Crystals that contain silicon: which one has the wanted effective hole mass

The target is an effective hole mass of 0.576 mₑ, with a tolerance of 0.040 mₑ. There are 8 crystals that contain silicon to choose from. Each effective hole mass comes from an mBJ calculation in VASP. The input structures had been relaxed with HSE06.

Previously calculated values of the minimum direct gap are shown below. Each row is one candidate.

```
candidate      structure  minimum direct gap (eV)
Si2Bi2O7           Fd-3m                      4.5
SiC                 P3m1                      3.9
BeCdSi2As4           I-4                      1.8
ZnSiN2            Pna2_1                      4.8
Ag2HgSiTe3O           Cm                      1.2
SiC          zinc blende                      5.5
CdCu2SiTe4         I-42m                      1.0
Cd2Si2AsP3            C2                      2.0
```

Candidates are chosen with one trend in mind. In earlier results for crystals that contain silicon, those with a larger minimum direct gap mostly show a larger effective hole mass. For CdCu2SiTe4, the first candidate, the effective hole mass is 0.324 mₑ. The value falls short of the target. The search moves to a larger minimum direct gap. Ag2HgSiTe3O has 1.2 eV and gives 0.538 mₑ. This crystal is the one that was searched for.